### CoNiTe2 (P-3m1): finding the pressure that gives the wanted minimum optical phonon frequency

The task is to find the pressure that brings the minimum optical phonon frequency of CoNiTe2 (P-3m1) to 134.7 cm⁻¹, within 2.0 cm⁻¹. Calculations with PBE in VASP answer it. We restrict the search to 0, 5, 10 and 20 GPa, since the setup allows runs at these settings only.

The first result is 89.9 cm⁻¹, at 0 GPa. At the outermost setting the first run gives a value that is too low. The remaining candidates all lie on one side, and the next run, with 10 GPa, gives 116.1 cm⁻¹. A straight line through the last two runs reaches the target at about 17.1 GPa. The nearest available setting is 20 GPa, and it gives 135.7 cm⁻¹. This is within the tolerance, so the search ends.